**Target density for NbMo (Cmmm): a scan over biaxial strain in the (001) plane**

This search looks for the biaxial strain in the (001) plane that brings the density of NbMo (Cmmm) to 9.61 g/cm³. A deviation of up to 0.01 g/cm³ is accepted. All runs use MACE-MPA-0 in MACE. Calculations could be carried out at -3, -2, -1 and 0 % and at no other settings.

We begin at 0 %. The result is 9.34 g/cm³. The value obtained so far is too low. Since stretching a crystal usually lowers its density, the search moves to -1 %. This run gives 9.43 g/cm³. By a linear estimate, the target lies at roughly -3.0 %. The run is made at -3 %, the nearest available setting. It returns 9.61 g/cm³. The tolerance is met, and the search stops after three runs.